In this example, runs with PET-OMat-S in UPET are made at different settings of thickness of a film with (11-20) faces until the mean nearest-neighbour distance of VN (WC type) lies within 0.0020 Å of 1.9869 Å. Only the settings 5.4, 6.8, 8.1 and 9.5 Å can be computed.

A first calculation at 9.5 Å gives 2.0051 Å.

An extreme setting was used first, and the value it produced is above the target. Because no setting lies further out, the search proceeds inward to 8.1 Å, which gives 1.9930 Å.

The last step went in the right direction but not far enough. The next run is at 5.4 Å, further on, and gives 1.9577 Å.

With the target enclosed by the runs at 5.4 Å and 8.1 Å, we run at 6.8 Å, which lies between them, and obtain 1.9856 Å.

The target is reached within the tolerance after four runs, and the search ends here.